**A crystal with a chosen electron affinity, picked from sheets that contain sulfur**

Question: which of 10 sheets that contain sulfur has an electron affinity of 5.445 eV, within 0.050 eV? The electron affinity is calculated with LDA in GPAW, one candidate at a time. Structures were relaxed with PBE before these calculations.

Known band gap, taken from earlier calculations, per candidate:

```
candidate     band gap (eV)
MoS3                   1.04
NbReWS6                1.26
Bi5SbS9                0.77
Bi4Se3S3               0.75
GaS                    2.18
SiGeSn2Se6S2           0.30
SiGeSn2Se2S6           0.45
BiPS3                  0.54
ZrTiPtS6               0.79
CaBiS2F                0.79
```

For sheets that contain sulfur, earlier results indicate that the electron affinity is mostly smaller where the band gap is larger. The search uses this to decide which candidate to try.

Bi5SbS9 is calculated first. It gives 5.643 eV.

The result is above the target. ZrTiPtS6 has a larger band gap (0.79 eV) and is tried next. It gives 5.527 eV.

That is too high. So the next candidate has a larger band gap: MoS3, with 1.04 eV. It gives 5.423 eV.

That matches 5.445 eV. Search done after three runs.